**Which of the crystals that contain nitrogen meets the band gap requirement**

The goal is a band gap of 4.3 eV, within 0.1 eV, and the candidates are 10 crystals that contain nitrogen. Calculations with rVV10 in VASP 6.6.1 are done for one candidate at a time. The structures used here come from an earlier relaxation with PBE. Below is a table of the candidates and their known mean atomic mass.

```json
[
  {"candidate": "Si2GeN4", "structure": "P2_1/m", "mean atomic mass (u)": 26.40},
  {"candidate": "Sr2SiN2Cl2", "structure": "C2/m", "mean atomic mass (u)": 43.18},
  {"candidate": "Tc2N", "structure": "P6_3/mmc", "mean atomic mass (u)": 69.34},
  {"candidate": "HfTaN2", "structure": "P-6m2", "mean atomic mass (u)": 96.86},
  {"candidate": "Ga3AlN4", "structure": "R-3m", "mean atomic mass (u)": 36.52},
  {"candidate": "Si3N4", "structure": "P6_3/m", "mean atomic mass (u)": 20.04},
  {"candidate": "SiPb2N2Cl2", "structure": "C2/m", "mean atomic mass (u)": 77.34},
  {"candidate": "Y2Sc3AlN6", "structure": "C2/m", "mean atomic mass (u)": 35.31},
  {"candidate": "HfRuN2", "structure": "P-6m2", "mean atomic mass (u)": 76.89},
  {"candidate": "TiN", "structure": "rock salt", "mean atomic mass (u)": 30.94}
]
```

Earlier results for crystals that contain nitrogen show that those with a higher mean atomic mass mostly have a smaller band gap. This guides the choice of candidates.

We start with Si2GeN4, which gives 3.4 eV. The result is below the target. We therefore move to a crystal with a lower mean atomic mass, namely Si3N4 (20.04 u), which gives 4.3 eV. That value is close enough to 4.3 eV, so this crystal is the one sought, found after two runs.